The search covers 9 crystals of 5 elements, with the aim of finding a band gap of 2.74 eV (tolerance 0.10 eV). Candidates were calculated one after another with PBEsol in SIESTA. The calculations used crystal structures that had been relaxed with r2SCAN. For all candidates, the mean atomic mass is already known and is given in the following table.

```
candidate,structure,mean atomic mass (u)
Cd2GeSnAsP3,Pc,73.00
Sr2CaMgCu4P4,C2/m,51.48
CsK3Ti2Ag4Te8,Amm2,99.90
YNbSiGeO8,I-4m2,34.21
Zn2SnPbSb2As2,Ama2,106.25
BaSrHfNbO6,F-43m,59.23
SrCaTaGaO6,I-4,47.44
SrCaGaSbO6,I-4,41.52
YSc2Ga2InN6,Cm,43.09
```

The choice of candidates relied on earlier results for crystals of 5 elements, in which the band gap is mostly smaller where the mean atomic mass is higher.

The first candidate is SrCaGaSbO6, with a band gap of 1.76 eV. This is below the target, so a crystal with a lower mean atomic mass was chosen next: YNbSiGeO8, whose mean atomic mass is 34.21 u. It gives 2.74 eV. This crystal is the one sought, and the search ends after two runs.